Using GPAW 26.7.0 and PBEsol, we search for the biaxial strain in its plane at which VReS4 (single layer) reaches a minimum direct gap of 1.57 eV within 0.02 eV. Calculations are available only at the following settings: -2, -1, 0, +1 and +2 %.

A first calculation at +2 % returns 1.25 eV. Since the opening run sat at an end of the available settings and fell short of the target, the search can move in one direction only. The next candidate is 0 %, which yields 1.42 eV. A straight line through the last two runs reaches the target at about -1.8 %. The nearest available setting is -2 %, which gives 1.57 eV. With this result inside the tolerance, the search ends after three runs.